### Determination of the pressure that yields a prescribed volume per atom in Ca2NbSnO6 (I4/m)

At which pressure does the volume per atom of Ca2NbSnO6 (I4/m) come to 12.537 Å³, within 0.030 Å³? This is determined below with PET-MAD-S 1.6 in UPET. The settings considered here are restricted to 0, 2.5, 5 and 7.5 GPa.

At 5 GPa, a value of 12.189 Å³ is obtained.

It is known that pressure lowers the volume per atom. With the current value too low, the calculation was therefore repeated at 0 GPa, which yielded 12.553 Å³. The result is therefore sufficiently close to the target of 12.537 Å³, and no further runs were needed.